# Screening crystals of space group P6_3/mmc that contain carbon by lattice parameter a

The question is which of 12 crystals of space group P6_3/mmc that contain carbon reaches a lattice parameter a of 3.2937 Å, to within 0.0200 Å. Each candidate is calculated separately with LDA, using CP2K.

We already know the mean atomic mass of each candidate. These values are listed here.

| candidate | mean atomic mass (u) |
|---|---|
| Ti2AlC | 34 |
| SnC | 65 |
| Zr2CS | 57 |
| V2SnC | 58 |
| AlMo3C2 | 56 |
| Zr3C2 | 60 |
| GeC | 42 |
| SiC | 20 |
| Cr2AlC | 36 |
| Ti3SiC2 | 33 |
| Ti2GeC | 45 |
| MoC | 54 |

The choice is guided by earlier results for crystals of space group P6_3/mmc that contain carbon. In these, the crystals with a higher mean atomic mass mostly also have a larger lattice parameter a.

1. Starting with AlMo3C2, we obtain 3.0208 Å.
2. This is too low, so the next candidate should have a higher mean atomic mass. We take SnC, whose mean atomic mass is 65 u. It gives 3.5010 Å.
3. From the last two results, a straight line points to a mean atomic mass near 61 u. Zr3C2 is nearest among those left, with 60 u, and gives 3.2709 Å.

The search ends here without a match. From the results so far and the rule that guided the search, the wanted crystal should have a mean atomic mass between 60 u and 65 u. None of the untried candidates falls in that range. The closest result was that of Zr3C2, at 3.2709 Å.